# Finding the pressure that gives Al5GaAs6 (Pmm2) a chosen mean nearest-neighbour distance

Our task is to find the pressure that brings the mean nearest-neighbour distance of Al5GaAs6 (Pmm2) to 2.408 Å, within 0.001 Å. Each trial is a calculation with GFN1-xTB, run in tblite. Not every setting can be computed. The runs are limited to 0, 0.5, 1 and 2 GPa.

Our first run is at 0 GPa. It yields 2.420 Å.

Here the result is too high. Since pressure usually brings the atoms closer together, we can tell where to look rather than guess. The next run uses 0.5 GPa, and it yields 2.414 Å.

From the last two points, a straight line predicts the target at roughly 1.00 GPa. At 1 GPa, the nearest available setting, we get 2.409 Å.

This is within the tolerance of the target, so the search ends after three runs.